Here's the question: at which pressure does the density of MoP (WC type) reach 7.426 g/cm³, to within 0.010 g/cm³? We answer it with PBE calculations in ABINIT. Before guessing, remember that the setting can only be 0, 2, 4, 6 and 8 GPa, because those are the runs we are able to do.

First we try 8 GPa, which gives 7.485 g/cm³. With the value too high, and given that pressure raises the density, the next setting to try is 6 GPa. It gives 7.424 g/cm³.

Close enough to 7.426 g/cm³, and the search ends after two runs. To get exactly 7.426 g/cm³, interpolation between the runs suggests about 6.07 GPa.